Locating the share of Si replaced by Sn at which SiC (zinc blende) attains a given transverse speed of sound

The aim of this series is to determine at which share of Si replaced by Sn the transverse speed of sound of SiC (zinc blende) reaches 7.584 km/s, within 0.200 km/s. Calculations with LDA in VASP 6.6.1 are used to answer this. Only the settings 0, 25, 50, 75 and 100 % are open to calculation in the present work.

The initial run was made at 50 % and produced 4.753 km/s. As the value is too low and the direction of the dependence is not yet known, a second run followed at 25 %, with the result 5.771 km/s. The direction of the last step was correct, but its size was not sufficient. Proceeding further to 0 % gave 7.677 km/s. This lies within the tolerance of the target, and the search is concluded after three runs.